**Which of the crystals of space group R-3 has the wanted minimum direct gap**

The target is a minimum direct gap of 4.58 eV, within 0.20 eV. There are 9 crystals of space group R-3 to choose from. Candidates are calculated one by one, using G0W0@r2SCAN in VASP. These calculations used fixed structures. They had been relaxed earlier with HSE06.

For each candidate, the mean atomic mass is known in advance. It is shown below.

| candidate | mean atomic mass (u) |
|---|---|
| MgNiO3 | 26.20 |
| ScInB2O6 | 27.74 |
| ZnGeO3 | 37.20 |
| ZnGeS3 | 46.84 |
| HfCdO3 | 67.78 |
| CdSiO3 | 37.70 |
| MgGeO3 | 28.99 |
| ScGaB2O6 | 23.23 |
| CdSnO3 | 55.82 |

Earlier results for crystals of space group R-3 show a trend. Those with a higher mean atomic mass mostly have a smaller minimum direct gap. This guides the choice.

The first calculation is for ZnGeS3. It gives a minimum direct gap of 2.27 eV. Too low. The next candidate needs a lower mean atomic mass. That is MgGeO3, at 28.99 u. Its result is 6.87 eV. A linear estimate from the last two results gives a mean atomic mass of about 37.88 u. CdSiO3 is nearest among those left. Its mean atomic mass is 37.70 u, and it gives 4.60 eV. That is close enough to 4.58 eV. So this crystal is the answer. It took three runs.